Our goal here: a volume per atom of 10.533 Å³ for MnFeCo2Ni4 (Pmm2), within 0.020 Å³, by choosing the right biaxial strain in the (001) plane. All runs are done with PBEsol in VASP 6.6.1. You can pick from -4.5, -3, -1.5 and 0 %, and no other settings are possible for the runs.

The first setting is 0 %, which gives 10.668 Å³. A value that is too high has to be corrected, and because stretching a crystal usually gives it more volume, the correction means going to -3 %. That run gives 10.382 Å³.

The linear estimate from the last two runs is about -1.4 %. At -1.5 %, the nearest available setting, we get 10.530 Å³. That falls within the tolerance, so the search is finished.